This study searches 10 point defects in crystals that contain oxygen for a change in volume per atom of 3.173 % within 0.500 %. Each candidate is evaluated in turn with r2SCAN as implemented in the unnamed code.

The distance to the site's neighbours of each candidate, known from earlier calculations, is listed below.

| candidate | crystal structure | defect | mean distance to neighbours (Å) |
|---|---|---|---|
| Al2Ga2GeO8 | C2/m | N-doped, cell of 26 atoms | 1.924 |
| CdO | rock salt | S-doped, cell of 32 atoms | 2.525 |
| Sc2Ge2O7 | C2/m | Sn-doped, cell of 33 atoms | 1.940 |
| GeO2 | P4_12_12 | Br-doped, cell of 24 atoms | 2.659 |
| TaInO4 | P2/c | 12.5% P | 2.526 |
| MgAl2O4 | Imma | Zn-doped, cell of 28 atoms | 2.044 |
| BaSnO3 | cubic perovskite | 4.17% S | 2.313 |
| ZrHfSi2O8 | I-4m2 | Ge-doped, cell of 48 atoms | 1.731 |
| BiVO4 | I4_1/amd | Ti-doped, cell of 36 atoms | 1.816 |
| Nb4O5 | P4_2/nmc | Ti-doped, cell of 36 atoms | 2.052 |

The choice of candidates is guided by the observation, from earlier results for point defects in crystals that contain oxygen, that a larger distance to the site's neighbours tends to coincide with a larger change in volume per atom. For the first candidate, Ti-doped BiVO4, the calculated change in volume per atom is -0.467 %. The result is below the target, so Zn-doped MgAl2O4, with a larger distance to the site's neighbours of 2.044 Å, is calculated next and gives 1.768 %. Since the result lies below the target, the next candidate should have a larger distance to the site's neighbours. The choice is Ti-doped Nb4O5 (2.052 Å), giving -0.379 %. The result for Ti-doped Nb4O5 moved away from the target, contrary to the rule of thumb, indicating that the distance to the site's neighbours alone does not determine the outcome. The search therefore continues. With the value too low, a larger distance to the site's neighbours is sought, and BaSnO3 with 4.17% S (2.313 Å) is selected. It returns 3.265 %. This crystal thus satisfies the target, and the search ends after four runs in total.